Tuning the minimum direct gap of Li2AlGaO4 (C2/m) by biaxial strain in the (001) plane

Which biaxial strain in the (001) plane gives Li2AlGaO4 (C2/m) a minimum direct gap of 4.55 eV, within 0.02 eV? Runs with PBEsol in CP2K settle it. Runs are possible only at the following settings: 0, +1, +2 and +3 %.

The first run, at 0 %, gives 4.77 eV.

Starting at the extreme setting left a value that is too high. Every remaining setting lies on one side. The next run uses +2 % and gives 4.54 eV.

This is within the tolerance of the target, so the search ends.